A crystal with a target electron affinity among films with (11-20) faces

The aim is to find which of 8 films with (11-20) faces has an electron affinity of 3.469 eV, within 0.030 eV. The electron affinity is calculated for one candidate at a time, with HSE06 in VASP. Each crystal structure had first been relaxed using PBE.

The band gap of each candidate is known from earlier calculations. The following table lists these values.

```json
[
  {"candidate": "B2PN(11-20)", "crystal structure": "P3m1", "film": "5.8 Å", "band gap (eV)": 1.67},
  {"candidate": "Al5As3P2(11-20)", "crystal structure": "R3m", "film": "8.0 Å", "band gap (eV)": 1.93},
  {"candidate": "Cd2AsCl(11-20)", "crystal structure": "P3m1", "film": "4.5 Å", "band gap (eV)": 2.50},
  {"candidate": "HgZnTe2(11-20)", "crystal structure": "P3m1", "film": "9.0 Å", "band gap (eV)": 1.88},
  {"candidate": "CdGe2Te3(11-20)", "crystal structure": "–", "film": "13 Å, Cd at the surface", "band gap (eV)": 0.94},
  {"candidate": "GeSn2Te2Se(11-20)", "crystal structure": "P3m1", "film": "6.5 Å", "band gap (eV)": 0.91},
  {"candidate": "NaCuCl2(11-20)", "crystal structure": "P3m1", "film": "4.1 Å", "band gap (eV)": 3.63},
  {"candidate": "ScCuS2(11-20)", "crystal structure": "P3m1", "film": "7.5 Å", "band gap (eV)": 2.56}
]
```

Earlier results for films with (11-20) faces point to a relation between band gap and electron affinity. A larger band gap mostly comes with a smaller electron affinity. The search is guided by this relation.

The first candidate, B2PN(11-20), gives 4.050 eV. Since the result is too high, ScCuS2(11-20) is chosen next for its larger band gap of 2.56 eV. It yields 3.213 eV. A straight line through the last two results puts the target at a band gap of about 2.29 eV. Of the crystals left, Cd2AsCl(11-20) comes nearest (2.50 eV) and gives 3.417 eV. A result that is too low calls for a smaller band gap. The candidate Al5As3P2(11-20) has 1.93 eV. It yields 4.040 eV. The search closes here without a result. The rule that guided it, applied to the values obtained, calls for a band gap from 1.93 eV to 2.50 eV. No untried candidate lies in that range. Of the crystals computed, Cd2AsCl(11-20) came closest, with 3.417 eV.